Search over share of Sb replaced by As for a target formation energy in Ga3InSb4 (Amm2)

The aim is to determine the share of Sb replaced by As for which Ga3InSb4 (Amm2) attains a formation energy of -0.190 eV/atom, within a tolerance of 0.004 eV/atom. The calculations are carried out in UPET 0.3.1 with PET-OMat-S. Calculations are available only at the following settings: 0, 25, 50, 75 and 100 %.

The search begins at 75 %, where the result is -0.203 eV/atom. This is below the target. Since a single run does not show which direction to take, a second run is made at 50 %. It gives -0.181 eV/atom. The search ends without a setting that satisfies the tolerance. The results for 50 % and 75 %, which are adjacent among the available settings, bracket the target of -0.190 eV/atom, yet both fall outside the tolerance. The nearest result is -0.181 eV/atom, at 50 %. A straight line between the two points meets the target at approximately 60 %.